# Strain along [11-20] under uniaxial stress as a control parameter for the band gap of MgZn4S5 (R3m)

Aim of this experiment: find the strain along [11-20] under uniaxial stress that brings the band gap of MgZn4S5 (R3m) to 2.71 eV (tolerance 0.01 eV). Method: r2SCAN, as implemented in VASP. For this question, only the settings -3.6, -2.4, -1.2 and 0 % are open to us in the runs.

The starting point is 0 %, with a result of 2.83 eV. Because the opening run was made at an extreme setting and already gave a value that is too high, the search can only move in one direction. We continue with -2.4 %, which yields 2.76 eV. A straight line through the two latest points gives about -4.1 %. We run the nearest available setting, -3.6 %, and get 2.71 eV. That is close enough to the target, and no further run is needed.